**Finding the strain along [010] under uniaxial stress that gives Li12Au4SO11 (Amm2) the wanted volume per atom**

I want to find the strain along [010] under uniaxial stress at which Li12Au4SO11 (Amm2) has a volume per atom of 11.14 Å³, to within 0.01 Å³. The runs use PBEsol in the unnamed plane-wave code. The calculations can be set up at -0.75, 0, +0.75 and +1.5 %, and at no other settings.

At 0 % the result is 11.11 Å³. So far the result is too low. It is known that stretching a crystal usually gives it more volume. That points to +0.75 % as the next setting, and it gives 11.14 Å³. This lies within the tolerance of the target, so the search ends here.